Among 11 crystals of two elements, a crystal with a Debye temperature of 293.0 K (tolerance 30.0 K) is sought. Each candidate is calculated separately with PBE in the unnamed plane-wave code. For guidance, the previously known mean atomic mass of each candidate is listed.

| candidate | mean atomic mass (u) |
|---|---|
| SiC7 (P3m1) | 14.02 |
| HfO2 (Pca2_1) | 70.16 |
| FeMo (CsCl type) | 75.90 |
| TaN (NiAs type) | 97.48 |
| TlPb (R-3m) | 205.79 |
| CrH2 (fluorite) | 18.00 |
| VO2 (P2_1/c) | 27.65 |
| MgO (rock salt) | 20.15 |
| Cr3Si (Pm-3n) | 46.02 |
| Ru2W (P-3m1) | 128.66 |
| SnO2 (P3_121) | 50.24 |

In earlier results for crystals of two elements, crystals with a higher mean atomic mass mostly had a lower Debye temperature, and this is used to direct the search.

Starting with TaN, the calculation yields a Debye temperature of 565.3 K. Since the value exceeds the target, the search moves to a higher mean atomic mass. Ru2W, at 128.66 u, gives 326.0 K. Above target. Selecting a higher mean atomic mass: TlPb, mean atomic mass 205.79 u, result 93.9 K. Outcome: no match. Expected range of mean atomic mass, derived from the results so far and the search rule: 128.66 u to 205.79 u. Untried candidates within this range: none. Closest computed value: 326.0 K, for Ru2W. Runs performed: three runs.